Search among crystals that contain aluminium for a given formation energy

Aim: find which of 16 crystals that contain aluminium has a formation energy of -0.2696 eV/atom, within 0.0600 eV/atom. The formation energy is calculated with PET-OMat-S+D3(BJ) in UPET 0.3.1, one candidate at a time.

The volume per atom of every candidate is known from earlier calculations:

```
candidate             volume per atom (Å³)
Al2TeSe (P3m1)                       27.34
Sc3Al2N5 (Immm)                      10.08
AlGa3In2N6 (Cm)                      12.63
Sc2Al2GaSb5 (Cc)                     31.12
Sc4Al2GaN7 (R3m)                     10.12
Al2Se3 (Cc)                          24.36
Ga3AlN4 (P3m1)                       11.23
Al5Ga3Sb8 (Cm)                       29.03
AlGa3In2N6 (P31m)                    12.61
YAl5N6 (P-3m1)                        9.16
Al3In3Sb2As3P (P31m)                 27.03
Al2CuAgTe4 (I-42m)                   28.37
Al2InSbAs2 (Imm2)                    26.41
Al3In3As5P (P3m1)                    25.05
Al3In5Sb4As2P2 (Cm)                  28.45
Sc2Al2GaInN6 (Cm)                    12.64
```

Earlier data on crystals that contain aluminium: volume per atom and formation energy mostly rise together. So a larger volume per atom points to a higher formation energy. This guides the selection.

1. The search starts with Sc2Al2GaSb5. Result: -0.1438 eV/atom.
2. The result is too high. Next is a crystal with a smaller volume per atom: Al5Ga3Sb8, with 29.03 Å³. It gives -0.0675 eV/atom.
3. The result for Al5Ga3Sb8 moved away from the target. This goes against the rule of thumb. So the volume per atom is not all that counts. The search goes on. Since the result exceeds the target, the next candidate is Al3In3As5P, with a smaller volume per atom of 25.05 Å³. Its result is -0.2719 eV/atom.

The result is within the tolerance. This crystal is the answer. The search took three runs.